We search 11 crystals of space group I-4m2 for one with an effective hole mass of 0.476 mₑ within 0.030 mₑ, calculating effective hole mass with r2SCAN in VASP for one candidate at a time. For each candidate, the minimum direct gap is available from earlier calculations and is given in the table below.

| candidate | minimum direct gap (eV) |
|---|---|
| Sc2AgAsSe2 | 1.862 |
| Al3AsP2 | 2.216 |
| RbCa2AsSe | 1.142 |
| Cd5Se2S3 | 1.245 |
| AlIn4Sb5 | 0.364 |
| In5AsP4 | 0.815 |
| Al3Ga2In2Sb7 | 0.809 |
| Al2InAsP2 | 2.122 |
| AlB2PN2 | 1.597 |
| AlIn2Sb3 | 0.605 |
| Mg3Hg2S5 | 1.371 |

The selection is guided by earlier results for crystals of space group I-4m2: in these, minimum direct gap and effective hole mass mostly increase together.

1. The first candidate, In5AsP4, gives an effective hole mass of 0.140 mₑ.
2. The result is too low. Next is a crystal with a larger minimum direct gap: Mg3Hg2S5, with 1.371 eV. It gives 0.603 mₑ.
3. A straight line through the last two results places the target at a minimum direct gap of about 1.218 eV. The closest remaining candidate is Cd5Se2S3 (1.245 eV), which gives 0.323 mₑ.

Over three runs, the search yields no match. A minimum direct gap between 1.245 eV and 1.371 eV is indicated for the sought crystal by the data obtained and by the search rule. Among the untried candidates, none lies within these bounds. Mg3Hg2S5 gives the closest result, 0.603 mₑ.